The shear modulus of Si (diamond) is to be brought to 21.76 GPa, within 2.00 GPa, by adjusting the share of Si replaced by Sn. All runs use PBE in CP2K. Results can be obtained at 0, 12.5, 62.5, 75 and 100 %. Intermediate or additional settings are not available.

The run at 75 % returns 26.41 GPa. This is too high. As a single run does not show which direction to take, a second run is made at 62.5 %. It gives 31.75 GPa. Since the previous step was in the wrong direction, the search turns to 100 %. The result is 21.15 GPa. This meets the target within the tolerance. The search concludes after three runs. By interpolation, a value of precisely 21.76 GPa corresponds to roughly 97.1 %.